## Crystals of two elements: looking for a chosen minimum direct gap

Which of 14 crystals of two elements has a minimum direct gap of 3.1 eV, within 0.2 eV? We calculate the minimum direct gap one candidate at a time with LDA in SIESTA 5.4.2. The table below lists the formation energy for each candidate, taken from earlier calculations.

| candidate | formation energy (eV/atom) |
|---|---|
| Na3Sb (P6_3/mmc) | -0.4837 |
| BN (NiAs type) | -0.1241 |
| SiO2 (I4_1/amd) | -3.0608 |
| InS (Pnnm) | -0.6875 |
| MoSe2 (P6_3/mmc) | -0.6899 |
| MgTe (rock salt) | -0.8668 |
| Na2Te (antifluorite) | -0.9626 |
| WS3 (P4/ncc) | -0.5239 |
| Si2Ge (I4_1/amd) | 0.0096 |
| Li2O (rutile) | -2.0524 |
| GeTe (R3m) | -0.1015 |
| BN (P-6m2) | -1.7308 |
| GaS (R3m) | -0.7800 |
| MgO (zinc blende) | -2.9330 |

Among crystals of two elements, a higher formation energy has mostly gone with a smaller minimum direct gap in earlier results. We use that to guide the choice. The first candidate is Na3Sb, and its minimum direct gap comes out as 0.5 eV. Below the target. BN (P-6m2) has a lower formation energy, -1.7308 eV/atom, and gives 4.2 eV. The value lies above the target, and Na2Te, whose formation energy of -0.9626 eV/atom is higher, is tried next. The result is 2.2 eV. The search stops here without a match. Going by the results so far and the rule that guided the search, the crystal we are after should have a formation energy between -1.7308 eV/atom and -0.9626 eV/atom, but none of the candidates not yet tried falls in that range. The closest result came from Na2Te, at 2.2 eV. This took three runs in total.